Tuning the minimum direct gap of InAlN2 (P3m1) by biaxial strain in the (0001) plane

The target is a minimum direct gap of 2.058 eV for InAlN2 (P3m1), with a tolerance of 0.004 eV. We vary the biaxial strain in the (0001) plane and compute each setting with HSE06@PBE in GPAW. We first relax all structures with PBEsol and then run the calculations on them. The setup permits runs at -1.6, -0.8, 0, +0.8 and +1.6 %. No intermediate or further settings enter the calculation.

We start at 0 % and obtain 2.037 eV.

This is too low, and one run does not show which way to go, so we make a second run at -0.8 %. It gives 2.012 eV.

Drawing a straight line through the last two results, we expect the target at about +0.67 %. The run at +0.8 %, the nearest setting, yields 2.050 eV.

The last step goes the right way but not far enough, so we continue to +1.6 %. It gives 2.059 eV.

This lies within the tolerance, and the search ends after four runs.